## The ionisation energy across films with (110) faces and the search for a match

The question here is which of 14 films with (110) faces has an ionisation energy of 4.731 eV to within 0.090 eV. We calculate the ionisation energy candidate by candidate with MS2, using VASP. All structures were taken from an earlier relaxation with r2SCAN.

Earlier calculations give the band gap for every candidate, as summarised in the following table.

| candidate | crystal structure | film | band gap (eV) |
|---|---|---|---|
| SnS2(110) | I-42d | 13.6 Å | 1.948 |
| Pb2SeS(110) | P4/mmm | 12.0 Å | 1.338 |
| NbBiO4(110) | Cmc2_1 | 7.6 Å | 2.630 |
| InAgSe2(110) | I-42d | 13.1 Å | 1.054 |
| MgO(110) | zinc blende | 16.3 Å | 3.196 |
| Na2Se(110) | antifluorite | 19.3 Å | 2.454 |
| CaSe(110) | rock salt | 10.4 Å | 2.104 |
| YAsO4(110) | I4_1/amd | 10.0 Å | 4.012 |
| HfSnS4(110) | Imma | 10.4 Å | 1.429 |
| InN(110) | zinc blende | 10.6 Å | 0.448 |
| InSb(110) | zinc blende | 9.2 Å | 0.832 |
| CdSe(110) | zinc blende | 4.4 Å | 2.136 |
| Ta2O5(110) | C2/c | 9.1 Å | 3.213 |
| HgTe(110) | zinc blende | 11.5 Å | 0.449 |

Among films with (110) faces, a larger band gap has mostly gone together with a higher ionisation energy in earlier results. This trend guides which candidate we try next. The search starts with YAsO4(110), which gives 7.768 eV. Since the value is too high, the next candidate should have a smaller band gap. We chose InSb(110), with 0.832 eV, and found 4.693 eV. This is within the tolerance of the target value, so this crystal is the one we were looking for, found after two runs.